The candidates are 9 crystals of the NiAs type that contain selenium. The goal is a lattice parameter a of 4.0040 Å, within 0.0200 Å. Each candidate is calculated separately with r2SCAN in GPAW.

Each candidate's mean atomic mass is available before the search starts. The values are as follows.

```
candidate  mean atomic mass (u)
BeSe                      43.99
MgSe                      51.64
InSe                      96.90
NiSe                      68.83
TlSe                     141.68
PdSe                      92.70
PbSe                     143.09
CdSe                      95.69
CoSe                      68.95
```

Among crystals of the NiAs type that contain selenium, a higher mean atomic mass mostly goes with a larger lattice parameter a. The search uses this to choose the next candidate.

The first candidate is CoSe. Its lattice parameter a comes out as 3.5347 Å. Since the value is too low, the next crystal needs a higher mean atomic mass. TlSe has a mean atomic mass of 141.68 u. Its calculated value is 4.1352 Å. Since the value is too high, the next crystal needs a lower mean atomic mass. InSe has a mean atomic mass of 96.90 u. Its calculated value is 4.0111 Å. The target of 4.0040 Å is met by this crystal. The search stops after three runs.